# Density as a selection criterion for crystals that contain molybdenum

The 11 crystals that contain molybdenum considered here are calculated one at a time with PET-MAD-S 1.6 in UPET, until one gives a density of 8.8 g/cm³ within 0.3 g/cm³. The mean atomic mass of each candidate is already known and is listed below.

| candidate | structure | mean atomic mass (u) |
|---|---|---|
| Nb3Mo5N8 | Cm | 54.4 |
| Na4WMoO8 | F-43m | 35.7 |
| PtIrMo6 | Pm-3 | 120.4 |
| Mo3Si5C8 | P3m1 | 32.8 |
| Ti2IrMoSi4 | Pm | 62.0 |
| WMoO6 | P4/nmm | 47.0 |
| NbIr6Mo | P-6m2 | 167.8 |
| W2MoSi3Ge3 | C2 | 85.1 |
| TaMo2 | I4/mmm | 124.3 |
| Nb2MoCN2 | P3m1 | 53.6 |
| MoAs | P6_3/mmc | 85.4 |

Earlier results for crystals that contain molybdenum show that those with a higher mean atomic mass mostly have a higher density. This guides the choice of candidate.

TaMo2 is taken first. Its density is 12.6 g/cm³. The result exceeds the target. The next candidate is therefore MoAs, whose mean atomic mass is lower at 85.4 u, and it yields 8.7 g/cm³. That result is within the tolerance, and this crystal is therefore the one sought.